This entry searches 8 crystals with the zinc-blende structure for one whose shear modulus is 30.02 GPa to within 4.00 GPa. Candidates are calculated one after another with PBE, using ABINIT.

The table below lists the formation energy for each candidate, taken from earlier calculations.

```
candidate,formation energy (eV/atom)
GaP,-0.43
AlN,-1.39
AlP,-0.64
InP,-0.24
AlSb,-0.18
GaAs,-0.35
BP,-0.43
GaN,-0.46
```

Earlier results for crystals with the zinc-blende structure show that those with a higher formation energy mostly have a lower shear modulus, and this guides the choice of candidates.

1. The first candidate is AlP, with a calculated shear modulus of 47.23 GPa.
2. Since the result lies above the target, the next candidate should have a higher formation energy. The crystal GaN, with -0.46 eV/atom, gives 102.10 GPa.
3. For GaN the result departed from the target against expectation, showing that the formation energy is only part of the picture. The search carries on from here. As the result is too high, the search moves to a higher formation energy and takes AlSb (-0.18 eV/atom), which comes out at 29.12 GPa.

The value is close enough to the target of 30.02 GPa, so the search ends with this crystal.